# Adjusting biaxial strain in the (0001) plane to reach a target mean nearest-neighbour distance in CdPbSeS (R3m)

A series of rev-vdW-DF2 calculations in VASP 6.6.1 was undertaken to establish the biaxial strain in the (0001) plane at which the mean nearest-neighbour distance of CdPbSeS (R3m) lies within 0.01 Å of 2.82 Å. Calculations can be carried out only at the following settings: -1.5, 0, +1.5 and +3 %.

The initial run was made at 0 % and produced 2.84 Å.

It is established that stretching a crystal usually moves its atoms apart. Given that the value so far is too high, the next setting to examine is −1.5 %, and its result is 2.82 Å. This lies within the tolerance of the target, and the search is concluded after two runs.